At what strain along [010] under uniaxial stress does NbW (Cmmm) reach a uniaxial stress of 2.4 GPa, to within 0.2 GPa? Calculations with PET-OMat-S in UPET can settle this. For this one, runs can be done at -1.5, -0.75, +0.75 and +1.5 % and nowhere in between.

At -0.75 % the result is -1.2 GPa.

The value so far is too low. Since more stretching needs more tensile stress, the next setting to try is +0.75 %, and that gives 1.1 GPa.

A linear estimate from the last two runs says about +1.60 %. So the next run is at +1.5 %, the nearest available, giving 2.3 GPa.

That is within the tolerance, so the search stops here.